# Target minimum direct gap among crystals that contain zinc

The search covers 14 crystals that contain zinc. Minimum direct gap is calculated successively with r2SCAN in the unnamed code until a value within 0.100 eV of 3.925 eV is found. Structure relaxation was carried out with PBE prior to the calculations reported here.

Known values of mean atomic mass for all candidates:

| candidate | structure | mean atomic mass (u) |
|---|---|---|
| Mg4Zn3O7 | R-3m | 29 |
| Zn3CdSe2S2 | P3m1 | 66 |
| ZnCd4Te5 | Imm2 | 115 |
| Zn6GeO7 | C2/m | 41 |
| Zn7HgSe2S6 | Cm | 63 |
| K4ZnSeC | R3m | 45 |
| ZnCdTeSe | R3m | 96 |
| Zn3GeO4 | R3m | 42 |
| BaZnSeO | Pm | 74 |
| Sc2Zn2CdO6 | R3m | 39 |
| Mg4ZnO5 | R-3m | 24 |
| MgZn3Cd2O6 | C2 | 45 |
| Cs2LaYZn2Te6 | C2/m | 116 |
| ZnAl6SiN8 | Pm | 23 |

Among crystals that contain zinc, a higher mean atomic mass has mostly gone with a smaller minimum direct gap in earlier results, and the search uses this.

1. First calculated: BaZnSeO, with a minimum direct gap of 1.350 eV.
2. Too low. Next candidate with a lower mean atomic mass: Mg4ZnO5 (24 u), result 3.966 eV.

This crystal fits the search, which ends after two runs.